# The electronic permittivity of crystals that contain titanium: a targeted search

The aim is to find, among 10 crystals that contain titanium, a crystal whose electronic permittivity is 6.399 to within 0.100. Candidates were calculated one after another using LDA in the unnamed plane-wave code. For each candidate, the band gap has already been calculated. These values are collected below.

| candidate | structure | band gap (eV) |
|---|---|---|
| BaTiO3 | P4mm | 1.85 |
| HfTiO4 | F-43m | 4.11 |
| BaSrTi2O6 | Amm2 | 1.94 |
| CaTiF6 | Fm-3m | 4.98 |
| TiZnO3 | R-3 | 3.06 |
| ZrTiO4 | I-4m2 | 2.26 |
| Ba2HfTiO6 | Fm-3m | 2.51 |
| CdTiO3 | R-3 | 3.06 |
| HfTiO4 | P4/mmm | 1.34 |
| BaTiO3 | R3m | 2.14 |

Within crystals that contain titanium, the band gap and the electronic permittivity have mostly moved in opposite directions in earlier results, those with a larger band gap having a lower electronic permittivity. The next candidate is chosen accordingly.

The search begins with CaTiF6, which gives 2.195. The next candidate is ZrTiO4, selected for its smaller band gap of 2.26 eV, since the previous value was too low. Its result is 5.577. Linear estimate from the last two results: a band gap of about 1.60 eV. The closest remaining candidate is BaTiO3 (P4mm), at 1.85 eV. It gives 6.375. Since the value is within the tolerance, this crystal is identified as the one sought, and no further candidates need to be examined.